### Band gap screening across crystals that contain tellurium

Target: band gap equal to 4.271 eV within 0.080 eV, among 14 crystals that contain tellurium. Method CAM-B3LYP, code VASP 6.6.1, one candidate per run. The input structures are r2SCAN-relaxed. Mean atomic mass is available for all candidates beforehand:

```json
[
  {"candidate": "In2CuAuTe4", "structure": "I-4", "mean atomic mass (u)": 125},
  {"candidate": "Al4CdAs4Te", "structure": "R3m", "mean atomic mass (u)": 65},
  {"candidate": "AlIn3Cu2Au2Te8", "structure": "C2", "mean atomic mass (u)": 120},
  {"candidate": "Cd2HgTe3", "structure": "Cmc2_1", "mean atomic mass (u)": 135},
  {"candidate": "ZnTe", "structure": "zinc blende", "mean atomic mass (u)": 96},
  {"candidate": "Cd5HgTe6", "structure": "P31m", "mean atomic mass (u)": 127},
  {"candidate": "YAgTe2", "structure": "P3m1", "mean atomic mass (u)": 113},
  {"candidate": "Al3InCu2Au2Te8", "structure": "C2", "mean atomic mass (u)": 109},
  {"candidate": "Al2CuAuTe4", "structure": "I-4", "mean atomic mass (u)": 103},
  {"candidate": "CdTe", "structure": "wurtzite", "mean atomic mass (u)": 120},
  {"candidate": "AlInCuAuTe4", "structure": "I-4", "mean atomic mass (u)": 114},
  {"candidate": "MgCd3Te2Se2", "structure": "P3m1", "mean atomic mass (u)": 97},
  {"candidate": "Cd3HgTe2Se2", "structure": "P3m1", "mean atomic mass (u)": 119},
  {"candidate": "ZnCd3Te2Se2", "structure": "P3m1", "mean atomic mass (u)": 102}
]
```

The choice is guided by earlier results for crystals that contain tellurium, where a higher mean atomic mass mostly came with a smaller band gap. The first run, for AlInCuAuTe4, gives 3.494 eV. Below target, so the next candidate has a lower mean atomic mass: ZnTe at 96 u. It gives 4.742 eV. A straight line through the last two results puts the target at a mean atomic mass of about 103 u. The closest remaining candidate is Al2CuAuTe4 (103 u), which gives 4.301 eV. This crystal meets the target within the tolerance. Total: three runs.